# A search among films that contain cadmium for a given band gap

Among 9 films that contain cadmium, one with a band gap of 1.3 eV, within 0.1 eV, is sought. Candidates are calculated one at a time with PBEsol in VASP.

The following table gives, for each candidate, the mean nearest-neighbour distance obtained in earlier calculations.

| candidate | crystal structure | film | mean nearest-neighbour distance (Å) |
|---|---|---|---|
| Cd4TeSe3(10-10) | – | 15 Å, Te at the surface | 2.638 |
| CdSe(110) | zinc blende | 10.8 Å | 2.600 |
| MgZnCd2O4(11-20) | P3m1 | 8.5 Å | 2.014 |
| CdAg(110) | CsCl type | 11.7 Å | 2.858 |
| Zn4CdSe5(100) | I-4m2 | 8.1 Å | 2.421 |
| SrCd(110) | CsCl type | 16.9 Å | 3.372 |
| Cd4Te2SeS(010) | Cm | 8.8 Å | 2.593 |
| MgCd3Se3S(11-20) | R3m | 8.5 Å | 2.528 |
| Cd3Au(111) | Cu3Au type | 7.4 Å | 2.971 |

In films that contain cadmium, as earlier results show, the band gap mostly falls as the mean nearest-neighbour distance rises, being smaller where the mean nearest-neighbour distance is larger, and the choice follows this. The first candidate is Zn4CdSe5(100), with a band gap of 1.7 eV. Since the result is too high, Cd4TeSe3(10-10) is taken next, with its larger mean nearest-neighbour distance of 2.638 Å. It gives 0.6 eV. Drawn through the last two results, a straight line meets the target at a mean nearest-neighbour distance of about 2.500 Å. Nearest among those left is MgCd3Se3S(11-20), at 2.528 Å. It yields 1.7 eV. The last two results, joined by a straight line, point to a mean nearest-neighbour distance of about 2.568 Å. Of the remaining crystals, Cd4Te2SeS(010), with 2.593 Å, is closest and gives 1.4 eV. The result meets the target of 1.3 eV within the tolerance, so this is the crystal sought.